We determine the pressure at which the change in volume per atom of NbO2 (rutile) reaches -2.213 % within 0.100 %, using PBEsol calculations in Quantum ESPRESSO 7.5. Calculations are available only at the following settings: 2, 4, 6 and 8 GPa.

An initial run at 4 GPa gives -1.510 %.

Since the value is too high and its dependence on the setting is unknown, a second point at 2 GPa is calculated: -0.767 %.

From a straight line through the last two runs, the target lies at about 5.9 GPa. The run at 6 GPa, the closest available setting, gives -2.220 %.

The target of -2.213 % is thus reached within tolerance after three runs.